For Pd (fcc), the aim is a longitudinal speed of sound of 3.972 km/s within 0.020 km/s. The share of Pd replaced by Pt is varied, and each setting is calculated with PBE in SIESTA 5.4.2. The available settings for this search are 0, 25, 50, 75 and 100 %, so the answer has to be taken from these alone.

The initial setting is 100 %, and it gives 3.921 km/s. The starting setting was at one end of the range, and the value it produced is too low. This leaves only settings on one side to try. We therefore continue with 75 %, which yields 4.041 km/s. No available setting meets the tolerance. The neighbouring settings 75 % and 100 % give results on either side of the target of 3.972 km/s, but neither is close enough. The closer of the two is 100 %, at 3.921 km/s. A straight line between the two results reaches the target at about 89 %.